One at a time, 11 crystals of space group R3m are calculated with HSE06 in the unnamed code until one has a band gap of 1.475 eV, within 0.100 eV. Geometries come from an earlier relaxation with PBEsol.

The mean atomic mass of each candidate is already known and is listed below.

| candidate | mean atomic mass (u) |
|---|---|
| ZnPbTeSe | 119.79 |
| Ga4InAs5 | 76.83 |
| Zn4HgTe2Se3 | 95.42 |
| SrTiO3 | 36.70 |
| Al2O3 | 20.39 |
| Sc2GaIn2N5 | 45.93 |
| HgPbTeSe | 153.59 |
| Zn5Te2Se2S | 77.21 |
| Al4GaP5 | 33.25 |
| Mg5Zn3Se8 | 59.34 |
| CdPbTeSe | 131.55 |

Among crystals of space group R3m, a higher mean atomic mass has mostly gone with a smaller band gap in earlier results. The search uses this as a guide, within crystals of space group R3m.

ZnPbTeSe is calculated first and gives 0.000 eV.

Since the value is too low, Zn5Te2Se2S is chosen for its lower mean atomic mass of 77.21 u. Its result is 1.413 eV.

This is the crystal that was looked for, so the search ends here.